Here the goal is a mean nearest-neighbour distance of 2.61 Å, to within 0.02 Å, and the candidates are 12 crystals of two elements. Using PW91 in SIESTA 5.4.2, we calculate them one at a time. What we already know is the mean atomic mass of each crystal:

```
candidate           mean atomic mass (u)
W3Mo (P2/m)                       161.87
Al2Pt (I4/mmm)                     83.01
TaMo5 (P2/m)                      110.12
IrRu6 (P-3m1)                     114.09
AlRh (CsCl type)                   64.95
AuPt (P4/mmm)                     196.03
LaPt5 (P6/mmm)                    185.72
YRh (CsCl type)                    95.91
FeNi (CsCl type)                   57.27
InTe2 (P-3m1)                     123.34
TaCo3 (Cu3Au type)                 89.44
MnFe3 (Pmm2)                       55.62
```

The choice is guided by a pattern seen earlier in crystals of two elements. Those whose mean atomic mass is higher mostly have a larger mean nearest-neighbour distance. Our first calculation, for AuPt, gives 2.85 Å. The result is above the target, so we turn to a crystal with a lower mean atomic mass, namely InTe2 (123.34 u), which gives 3.04 Å. Contrary to the rule of thumb, InTe2 takes us further from the target. The mean atomic mass is clearly not the whole story, but the search continues. Since the value exceeds the target, we move to a lower mean atomic mass and take MnFe3, whose mean atomic mass is 55.62 u. The result is 2.41 Å. The linear estimate from the last two results is a mean atomic mass of about 77.12 u. That makes Al2Pt, with 83.01 u, the nearest remaining match, and it gives 2.61 Å. This is the crystal we were looking for.